Locating a target minimum direct gap within crystals of four elements

The minimum direct gap of 12 crystals of four elements is computed candidate by candidate at the HSE06@PBE level in GPAW until a value of 4.59 eV within 0.10 eV is obtained. All calculations were carried out on structures previously relaxed with PBE+D3(BJ).

The candidates are listed below together with their known mean atomic masses.

<table>
<tr><th>candidate</th><th>mean atomic mass (u)</th></tr>
<tr><td>MgCdH4O4 (C2/m)</td><td>20.5</td></tr>
<tr><td>LaBiI2O2 (P4mm)</td><td>105.6</td></tr>
<tr><td>MgPbI2Br2 (Pmm2)</td><td>107.5</td></tr>
<tr><td>Al4Te2SeS (Pm)</td><td>59.3</td></tr>
<tr><td>NaBH8O7 (P-1)</td><td>9.1</td></tr>
<tr><td>Ga8Te3Se3S2 (Pm)</td><td>77.6</td></tr>
<tr><td>W3MoTe2Se6 (Pm)</td><td>114.7</td></tr>
<tr><td>ZrHf4Se8S2 (P-3m1)</td><td>100.1</td></tr>
<tr><td>ZrHfSnSe6 (P3m1)</td><td>95.8</td></tr>
<tr><td>LiYH2F2 (R3m)</td><td>22.6</td></tr>
<tr><td>Mo4Te2Se3S3 (Pm)</td><td>81.0</td></tr>
<tr><td>AlGa2B3N6 (Amm2)</td><td>23.6</td></tr>
</table>

Earlier results for crystals of four elements show that a higher mean atomic mass mostly goes with a smaller minimum direct gap, and this trend is used to guide the choice of candidates.

A value of 3.33 eV is obtained for MgPbI2Br2, the first candidate.

The result lies below the target, and the next candidate is therefore Mo4Te2Se3S3, whose mean atomic mass is lower at 81.0 u. A value of 1.43 eV is obtained.

Contrary to expectation, the result for Mo4Te2Se3S3 departs further from the target. The mean atomic mass thus provides only a partial guide, and the search goes on. As the result is too low, MgCdH4O4 is calculated next, its mean atomic mass of 20.5 u being lower. It yields 4.63 eV.

This crystal is therefore the one sought, and the search was ended after three runs.